Goal: find which of 9 crystals that contain indium comes to an effective electron mass of 0.131 mₑ, within 0.010 mₑ. I ran SCAN in GPAW, one candidate after another. The crystal structures were relaxed with PBE before these calculations. For each candidate, the band gap from earlier calculations is as follows.

```
candidate	structure	band gap (eV)
ScInN2	P3m1	1.63
AlGaInN3	Cm	1.62
Sc2GaInO6	R3	3.58
ZnIn4HgS8	F-43m	1.08
ZnIn2S4	spinel	1.60
In2HgS4	spinel	0.70
YScAlInO6	R3	4.23
AlIn5P6	P3m1	1.06
GaIn3S6	R3	0.61
```

Among crystals that contain indium, a larger band gap has mostly gone with a larger effective electron mass in earlier results, so I let that guide which candidate to try. For ScInN2, the first one I calculated, the effective electron mass is 0.211 mₑ. That is too high, so next is a crystal with a smaller band gap: AlIn5P6, with 1.06 eV. It gives 0.084 mₑ. The linear estimate from the last two points gives a band gap of about 1.27 eV. Of the remaining crystals, ZnIn4HgS8 comes closest at 1.08 eV, with 0.103 mₑ. Since the result is below the target, I picked ZnIn2S4, with a larger band gap of 1.60 eV. Its result is 0.136 mₑ. This is the crystal I was looking for, so the search ends here.